Finding the biaxial strain in the (001) plane at which Re3WB8 (Imm2) reaches a given mean nearest-neighbour distance

Using PET-OMAD-S in UPET, we search for the biaxial strain in the (001) plane at which the mean nearest-neighbour distance of Re3WB8 (Imm2) lies within 0.002 Å of 1.961 Å. The setting cannot be varied freely here, because results can be obtained at -1.2, 0, +1.2 and +2.4 % and at no other values.

The first run, at 0 %, gives 1.949 Å. At this stage the value is too low. It is known that stretching a crystal usually moves its atoms apart, and so the setting +1.2 % should bring the value closer to the target. The run gives 1.961 Å. The result lies within the tolerance, and the search for 1.961 Å is complete after two runs.